Task: find the biaxial strain in the (0001) plane that gave TlBiSe2 (R-3m) a volume per atom of 28.88 Å³, to within 0.04 Å³. The calculations were done with PBEsol in GPAW 26.7.0. Calculations were limited to the settings -1, 0, +1 and +2 %.

We began at +2 % and obtained 29.07 Å³.

Given a value that was too high, and given that stretching a crystal usually gives it more volume, the search moved to 0 %. The calculation returned 28.61 Å³.

Drawing a straight line through the last two results, we estimated the target at about +1.2 %. We ran at +1 %, the nearest available setting, and obtained 28.85 Å³.

The result was close enough to 28.88 Å³, within the tolerance, and the search stopped here.